The biaxial strain in the (0001) plane at which the volume per atom of SiC (wurtzite) equals 10.554 Å³, to within 0.020 Å³, is found by calculations in VASP with PBEsol. Admissible settings: -1, -0.5, 0, +0.5 and +1 %. No intermediate values can be computed.

At 0 %, the first run yields 10.357 Å³. The last result is too low, and stretching a crystal usually gives it more volume. Accordingly, +0.5 % is tried next. It yields 10.450 Å³. The linear estimate from the last two runs is about +1.06 %. The next run is at the nearest setting, +1 %, and gives 10.543 Å³. This meets the target 10.554 Å³ within the tolerance. The search ends, having taken three runs.